The biaxial strain in the (001) plane that gives VC (rock salt) a chosen density

For VC (rock salt), the density depends on biaxial strain in the (001) plane. The aim is a value of 5.868 g/cm³, within 0.010 g/cm³. The calculations are done with PBE in CP2K 2026.2. The settings at which a calculation may be performed are restricted to -1.6, -0.8, 0, +0.8 and +1.6 %.

At 0 %, the first run yields 5.795 g/cm³. So far the result was too low. It is known that stretching a crystal usually lowers its density. That pointed to -0.8 % as the next setting. The run gave 5.868 g/cm³. This is within the tolerance. The search ends here.